## Which biaxial strain in the (0001) plane gives the wanted mean nearest-neighbour distance for NaLiTa2O4 (P-3m1)

The mean nearest-neighbour distance of NaLiTa2O4 (P-3m1) should come to 2.1901 Å, within 0.0010 Å. The question is which biaxial strain in the (0001) plane achieves this. Runs with PBE in VASP 6.6.1 are used to find out. Settings are fixed in advance. They are -0.8, 0, +0.8 and +1.6 %, and runs are possible at these only.

At 0 %, the first calculation gives 2.1736 Å.

So far the result is too low. Since stretching a crystal usually moves its atoms apart, the search moves to +0.8 %. That run gives 2.1819 Å.

A linear estimate from the last two runs points to about +1.59 %. The closest setting that can be used is +1.6 %. The result there is 2.1905 Å.

Result at +1.6 %: 2.1905 Å. It meets the target. The search needed three runs.